Using PET-OMat-S+D3(BJ) in UPET 0.3.1, we go through 9 films with (11-20) faces one by one, looking for a surface energy of 0.371 J/m² within 0.050 J/m².

Below is the mean nearest-neighbour distance of each candidate, as found in earlier calculations.

| candidate | crystal structure | film | mean nearest-neighbour distance (Å) |
|---|---|---|---|
| Al2InN3(11-20) | P3m1 | 8.1 Å | 1.89 |
| Al2SbAs(11-20) | R3m | 8.5 Å | 2.50 |
| ScInN2(11-20) | P3m1 | 3.5 Å | 2.03 |
| In3SbP2(11-20) | P3m1 | 6.6 Å | 2.60 |
| Ba2SO(11-20) | R-3m | 4.1 Å | 2.60 |
| MgCdTe2(11-20) | P3m1 | 9.1 Å | 2.77 |
| NaCoO2(11-20) | R-3m | 8.7 Å | 2.00 |
| ZnBeTeS(11-20) | R3m | 3.9 Å | 2.19 |
| MgZnCd3Te5(11-20) | R3m | 9.0 Å | 2.73 |

Earlier results for films with (11-20) faces show that those with a larger mean nearest-neighbour distance mostly have a lower surface energy, which helps choose where to look next.

We start with Al2SbAs(11-20), which gives a surface energy of 0.768 J/m². The value lies above the target, and MgCdTe2(11-20), whose mean nearest-neighbour distance of 2.77 Å is larger, is tried next. The result is 0.376 J/m². With that, the crystal we were after is found, after two runs.